The aim is to find the thickness of a film with (001) faces that brings the net spin moment per atom of Fe (bcc) to 2.77 μB with a tolerance of 0.01 μB. Calculations are carried out at the r2SCAN+rVV10 level in VASP 6.6.1. All structures had been optimised with PBE before the present calculations. The settings considered here are limited to 4.2, 9.9, 15.6 and 21.2 Å.

An initial run at 21.2 Å yields 2.69 μB. Because the first run, performed at the limiting setting, fell short of the target, the search is confined to one side, and 9.9 Å is evaluated next, yielding 2.77 μB. The result agrees with 2.77 μB to within the tolerance, so the search ends here, after two runs in total.